Search over 10 crystals that contain zinc for a mean nearest-neighbour distance of 2.6308 Å, to within 0.0300 Å. Calculations: PBEsol in GPAW, one crystal at a time. Candidates with their known mean atomic mass:

| candidate | structure | mean atomic mass (u) |
|---|---|---|
| K2MgZnH6 | Fm-3m | 17 |
| ZnGa2O4 | spinel | 38 |
| Zn4TeSe2S | C2/m | 72 |
| K2ZnPbAs2 | P-6m2 | 83 |
| Zn2Cd2SnTe5 | P1 | 111 |
| ZnAl2SnN4 | Pm | 37 |
| ZnPbSb4O12 | P-31m | 53 |
| LaMn4Zn8 | I4/mmm | 68 |
| Zn6TeSeS4 | R3 | 61 |
| MgZn3S4 | P-43m | 44 |

Within crystals that contain zinc, earlier results suggest that a higher mean atomic mass mostly means a larger mean nearest-neighbour distance. Candidates picked with that in mind.

Started with ZnAl2SnN4. Its mean nearest-neighbour distance comes out at 1.9239 Å. Result below target. Next candidate K2ZnPbAs2, whose mean atomic mass of 83 u is higher. It gives 2.9632 Å. A straight line through the last two results puts the target at a mean atomic mass of about 68 u. Nearest of those left is LaMn4Zn8, at 68 u, and it gives 2.6100 Å. This crystal meets the target of 2.6308 Å. Search ended after three runs.